### Identification of a crystal with a given linear thermal expansion coefficient at 300 K among crystals of space group P4/mmm

One of 12 crystals of space group P4/mmm is to be identified whose linear thermal expansion coefficient at 300 K comes to 13 ×10⁻⁶/K, within 1 ×10⁻⁶/K. The candidates are calculated in turn with PBEsol in VASP. The following table lists the candidates together with their Debye temperature, taken from earlier calculations.

```
candidate  elastic Debye temperature (K)
Ti2AlRu                            400.2
ZrInN2                             464.3
ZrAl                               418.3
NbAlRh2                            476.3
YScS2                              429.0
CaPbTe2                            199.1
RbKF2                              267.8
K2HCl                              266.8
IrRu                               512.8
Sr2CaBiN                           304.1
AgIr3                              361.4
SrLa                               135.0
```

For crystals of space group P4/mmm, previous calculations indicate that the linear thermal expansion coefficient at 300 K is mostly smaller where the Debye temperature is higher. The candidates are selected on this basis.

1. The first candidate is K2HCl, whose linear thermal expansion coefficient at 300 K comes out as 43 ×10⁻⁶/K.
2. Since the value is too high, the search moves to a higher Debye temperature and takes IrRu (512.8 K), which yields 6 ×10⁻⁶/K.
3. By a linear estimate, the target corresponds to a Debye temperature of about 466.3 K. The candidate nearest to this, ZrInN2 at 464.3 K, yields 10 ×10⁻⁶/K.
4. The last two results, connected by a straight line, point to a Debye temperature of about 427.9 K. The next candidate is therefore YScS2, whose Debye temperature of 429.0 K is closest. Its result is 13 ×10⁻⁶/K.

Since this crystal matches the target of 13 ×10⁻⁶/K, the search concludes with it.